We want a crystal with a refractive index of 3.89, give or take 0.07, from a set of 9 crystals that contain hafnium. Each candidate gets its own LDA calculation in VASP 6.6.1. From earlier calculations, we already know the band gap of every candidate. The table lists them.

| candidate | structure | band gap (eV) |
|---|---|---|
| MgHfO3 | P4mm | 2.0 |
| ZrHfO4 | Cmmm | 3.6 |
| HfO2 | P4_2/mnm | 3.9 |
| Zr3HfO8 | C222 | 4.0 |
| Ba4Zr3HfO12 | Im-3m | 3.2 |
| HfSnO4 | Cmmm | 2.4 |
| HfPtGe | half-Heusler | 1.2 |
| ZrHf2TiO8 | P-42m | 3.4 |
| Hf5SiN8 | I-4 | 1.7 |

We can use a trend seen before in crystals that contain hafnium: a larger band gap mostly comes with a lower refractive index. It points to the next candidate.

1. We start with HfO2 and get 2.18.
2. The last result sits below the target. Next comes Hf5SiN8, with its smaller band gap of 1.7 eV, and it gives 2.87.
3. Since the result is too low, we turn to HfPtGe, which has a smaller band gap (1.2 eV). It gives 4.08.

The window for the band gap is 1.2 eV to 1.7 eV, based on the results so far and the rule guiding the search. Checked against the untried candidates, it comes up empty. The nearest value we found was 4.08, for HfPtGe. The search ends without a match.